For In2Ag3Sn2 (C2/m), the question is which shear strain between [100] and [010] yields a mean nearest-neighbour distance of 2.9713 Å, within 0.0005 Å. The answer is sought through PBE+SOC calculations performed with SIESTA 5.4.2. Only the settings 0, +0.75, +1.5 and +2.25 % are accessible to the calculations.

At 0 %, the initial calculation yields 2.9731 Å. An extreme setting was used for the first run, and the resulting value exceeded the target. The remaining settings all lie on one side of it. Of these, +0.75 % came next and gave 2.9710 Å. The target is thereby reached within the tolerance, which ends the search after a total of two runs. By interpolation, a value of precisely 2.9713 Å corresponds to roughly +0.643 %.